The target is a minimum direct gap of 9.352 eV for AlF3 (ReO3 type), within 0.030 eV. We calculate with r2SCAN in VASP 6.6.1 to locate the biaxial strain in the (001) plane that gives it. Runs are available at -2, -1, 0, +1 and +2 % and at no other setting.

Our first run uses -1 % and returns 9.632 eV. The result is too high. One point does not fix the direction, so we test 0 %, which yields 9.536 eV.

A straight line through the two latest points meets the target near +1.9 %. At +2 %, the closest available setting, we obtain 9.171 eV. The linear estimate from the last two runs points to about +1.0 %, so we run at +1 %, the closest available setting. It yields 9.365 eV. That meets the target of 9.352 eV within the tolerance, and the search stops after four runs.